### Search for a target effective electron mass among crystals that contain aluminium

Among 13 crystals that contain aluminium, one with an effective electron mass of 0.35 mₑ within 0.01 mₑ is sought. Each candidate is calculated separately using r2SCAN in GPAW 26.7.0. For each candidate, the band gap is already known from earlier calculations and is shown in the table.

```
candidate      structure  band gap (eV)
Al3GaIn2Sb5As         Cm            0.7
Al2CuAsSe2         I-4m2            1.1
CaAl2SnO6            R32            1.7
SrAl2As2        P6_3/mmc            0.5
AlIn3Sb2P2          Amm2            0.4
Al3Ga3SbAs5           Cm            1.0
LaScAl2O6          P-3m1            4.0
AlIn3B2N6             Cm            1.0
AlIn3P4               Pm            1.6
YAl3N4              P3m1            2.9
Al2In4Sb3As3          C2            0.6
AlGaAg2Te4           I-4            1.2
ZnAl2O4           spinel            4.8
```

For crystals that contain aluminium, earlier results indicate that the effective electron mass is mostly larger when the band gap is larger. This rule guided the next choice. For the first candidate, SrAl2As2, the result is 0.32 mₑ. Because the result is too low, Al2In4Sb3As3 is calculated next, as its band gap of 0.6 eV is larger. It gives 0.05 mₑ. Contrary to the rule of thumb, Al2In4Sb3As3 gives a value further from the target, so band gap is not the only factor. Since the value is too low, the next candidate should have a larger band gap. AlGaAg2Te4 (1.2 eV) is chosen and gives 0.12 mₑ. From the last two results, a linear estimate gives roughly 3.2 eV for the band gap. The candidate left that comes nearest is YAl3N4 (2.9 eV). It gives 0.34 mₑ. The search ends here, as this crystal fits the target. In total, four runs were made.